Target: an effective hole mass of 0.253 mₑ, within 0.020 mₑ, among 10 crystals of space group Pm. Each candidate is calculated in turn with GLLB-SC in GPAW. The crystal structures had been relaxed with a different method, r2SCAN, before these calculations.

Values of minimum direct gap from earlier calculations are given for each candidate in the table below.

| candidate | minimum direct gap (eV) |
|---|---|
| ZnCd3Se4 | 1.50 |
| Cd6TeSe3S2 | 1.09 |
| MgZnCd2Te4 | 1.80 |
| Ga8Sb2As3P3 | 0.46 |
| ZnCd2HgS4 | 1.78 |
| Ga7BN8 | 3.59 |
| HfSi4GeN8 | 5.02 |
| ZnCd3SeS3 | 2.30 |
| Si11Ge5 | 0.94 |
| Ga7BP8 | 1.75 |

The choice was guided by earlier results for crystals of space group Pm: where the minimum direct gap is larger, the effective hole mass is mostly larger as well. The search starts with ZnCd3Se4, for which an effective hole mass of 0.320 mₑ is obtained. To bring the result down, Cd6TeSe3S2 is calculated next, with a smaller minimum direct gap of 1.09 eV. It gives 0.310 mₑ. The result is too high, so a crystal with a smaller minimum direct gap is taken next: Si11Ge5, with 0.94 eV. It gives 0.182 mₑ. No crystal was found after three runs. A minimum direct gap between 0.94 eV and 1.09 eV is indicated by the results and by the rule that guided the search. No untried candidate lies in this interval. The nearest value obtained was 0.310 mₑ, for Cd6TeSe3S2.